The question for BN (single layer) is at which biaxial strain in its plane its minimum direct gap reaches 4.52 eV, within 0.01 eV. We answer it with PBEsol calculations in VASP. For this study, runs are limited to 0, +0.75, +1.5 and +2.25 %, with nothing in between.

At 0 %, the first result is 4.63 eV. Too high at the very first setting, which was already at the edge of the range. So the search can only continue on one side, and +0.75 % is the next stop. It returns 4.58 eV.

From the last two runs, a linear estimate lands at about +1.65 %. The closest setting we can use is +1.5 %. Result: 4.52 eV. The search ends here, since this is within the tolerance. Total: three runs.